# Screening crystals that contain platinum for a target formation energy

To find a crystal among 12 crystals that contain platinum with a formation energy of −0.523 eV/atom, within 0.030 eV/atom, the candidates were calculated one by one with PBEsol, using VASP. The table below lists the volume per atom of the candidates, as obtained in earlier calculations.

| candidate | structure | volume per atom (Å³) |
|---|---|---|
| Fe2Ni9Pt | P4/mmm | 11.0 |
| TaAg2Pt2 | Cm | 15.8 |
| SrPtSn3 | I4mm | 25.7 |
| CuPt | C2/m | 13.4 |
| Ti2AlPt2As | Pmn2_1 | 15.4 |
| Mn3FeNi3Pt | P-4m2 | 11.9 |
| CoNi2Pt3 | P2/m | 12.9 |
| HfPtSi | Pnma | 15.7 |
| Cu2Hg3Pt3 | P4mm | 16.2 |
| PdPt5Sn8 | P2/m | 21.0 |
| Co5Ni2Pt3 | P4/mmm | 12.0 |
| Al2CoPt2 | Imm2 | 13.6 |

For crystals that contain platinum, a larger volume per atom had mostly coincided with a lower formation energy in earlier results, so candidates were selected with this in mind.

The calculation for TaAg2Pt2, the first candidate, gave −0.265 eV/atom.

To bring the value down, the search moved to a larger volume per atom: Cu2Hg3Pt3, with 16.2 Å³, gave 0.033 eV/atom.

Against the rule of thumb, the result for Cu2Hg3Pt3 lay further from the target than before. The volume per atom therefore did not account for everything, and the search proceeded. Since the result was too high, the next candidate was chosen with a larger volume per atom. This was PdPt5Sn8 (21.0 Å³), which gave −0.537 eV/atom.

The search therefore ended with this crystal, which came within the tolerance of the target.